The question is which biaxial strain in the (0001) plane gives Cd2TeSe (R3m) an in-plane stress of 0.87 GPa, to within 0.20 GPa, and it is answered by PBE calculations in VASP 6.6.1. Here the available settings are -2.4, -1.2, +1.2 and +2.4 %, and results exist for no others.

At -2.4 %, the first run gives a value of -1.77 GPa.

We know that more stretching needs more tensile stress. With the value so far too low, this tells us to continue with +1.2 %, and that run yields 0.82 GPa. The search is finished after two runs, since 0.82 GPa at +1.2 % meets the target of 0.87 GPa.